### Finding the biaxial strain in the (001) plane that gives CaLa2S4 (I-42d) a chosen minimum optical phonon frequency

What biaxial strain in the (001) plane brings the minimum optical phonon frequency of CaLa2S4 (I-42d) to 95.09 cm⁻¹? We accept anything within 0.20 cm⁻¹ and find it with PBEsol calculations in the unnamed plane-wave code. The list of possible settings is short: -2, -1, 0, +1 and +2 %. Nothing outside that list can be run.

At +2 %, our first calculation comes out at 80.03 cm⁻¹. Starting at the edge of the available settings gave a value below what we want. Nothing lies past that edge, so the search can only continue inward, with 0 %. That run gives 91.76 cm⁻¹. If we draw a straight line through the last two points, it hits the target near -0.6 %. So we run at -1 %, the closest available setting, and get 94.72 cm⁻¹. That step went the right way but not far enough, so we go on to -2 %. It gives 95.56 cm⁻¹. No setting hits the target here. The neighbours -2 % and -1 % bracket 95.09 cm⁻¹, yet both miss by more than the tolerance. The nearest result comes from -1 %, at 94.72 cm⁻¹, and a straight line between the two puts the crossing near -1.4 %.